Calculations with PET-OMat-S in UPET, made one candidate at a time, are used to find which of 17 crystals that contain hafnium reaches a maximum zone-centre phonon frequency without LO shift of 820.99 cm⁻¹, within 20.00 cm⁻¹. The table below gives the mean atomic mass, already known, for each of the candidates.

| candidate | mean atomic mass (u) |
|---|---|
| Hf2VAlO8 (I-4) | 46.91 |
| MgHfTlAg (F-43m) | 128.76 |
| HfZnFe2O6 (R3) | 45.16 |
| HfTiCrN3 (I4mm) | 53.40 |
| Ca2Hf2SnCl5 (Immm) | 73.31 |
| HfV3O8 (Pmmm) | 38.28 |
| Hf2TiNbO8 (Pmmm) | 52.15 |
| HfMoN2 (P-3m1) | 75.61 |
| HfSiGe (C2/c) | 93.07 |
| HfNbCN (I4_1md) | 74.35 |
| HfTi5Ga4 (P4/m) | 69.67 |
| ZrHfTaN3 (P-3m1) | 82.11 |
| Hf2Ti2CrC5 (R-3m) | 56.48 |
| HfVCN (R3m) | 63.86 |
| HfVO4 (P2_1) | 48.90 |
| BaHfMn2O6 (R3) | 52.17 |
| HfNbC2 (P-6m2) | 73.85 |

Earlier results for crystals that contain hafnium show that those with a higher mean atomic mass mostly have a lower maximum zone-centre phonon frequency without LO shift, which helps to guide the choice.

1. Beginning with HfTi5Ga4, we obtain a maximum zone-centre phonon frequency without LO shift of 318.54 cm⁻¹.
2. That is too low, so the next candidate should have a lower mean atomic mass: HfV3O8, with 38.28 u. It gives 820.01 cm⁻¹.

With that result, the search has found its crystal, after two runs.